Target: a minimum direct gap of 4.47 eV for K2GaBO4 (F-43m), within 0.02 eV, set by pressure. Runs use r2SCAN in the unnamed code. Calculations are available only at 0, 2.5, 5 and 7.5 GPa.

The first run, at 0 GPa, gives 4.22 eV.

The first run sat at one end of the settings and fell short of the target. Only one side is left to search, so 2.5 GPa comes next, with 4.35 eV.

A linear estimate from the last two runs puts the target near 4.8 GPa. The closest setting available is 5 GPa, which gives 4.47 eV.

The result is within the tolerance, so the search stops here, after three runs.